**Searching crystals of three elements for a wanted bulk modulus**

The task is to find which of 11 crystals of three elements has a bulk modulus of 96.44 GPa, within 5.00 GPa. For this, the bulk modulus of one candidate after another is calculated with PBEsol, using VASP.

From earlier calculations, the volume per atom is already available for every candidate. These values are shown below.

```
candidate,structure,volume per atom (Å³)
YPdBi,half-Heusler,24.25
TiWTe8,P422,28.00
LiZnF3,Pnma,10.28
CaTaO3,cubic perovskite,12.68
AlBAs2,P-4m2,18.04
GaCuSe2,I-42d,21.52
MgCdAg2,Heusler,17.86
Sc4Cu3Ag,Im-3m,17.35
SrFeO3,cubic perovskite,10.93
ZnGa2Se4,I-4,23.52
AlNiCu,Imm2,11.73
```

From earlier results it is known that, for crystals of three elements, the bulk modulus is mostly lower when the volume per atom is larger. This rule, which is limited to crystals of three elements, is followed here.

First, GaCuSe2 is calculated, and a value of 70.66 GPa is found. A smaller volume per atom should bring the value up, so MgCdAg2 is chosen, with 17.86 Å³. Its result is 85.61 GPa. This result is too low, so a crystal with a smaller volume per atom is chosen next: Sc4Cu3Ag, whose volume per atom is 17.35 Å³. It gives 96.05 GPa. The target, 96.44 GPa, is met within the tolerance, so the search ends with this crystal after three runs.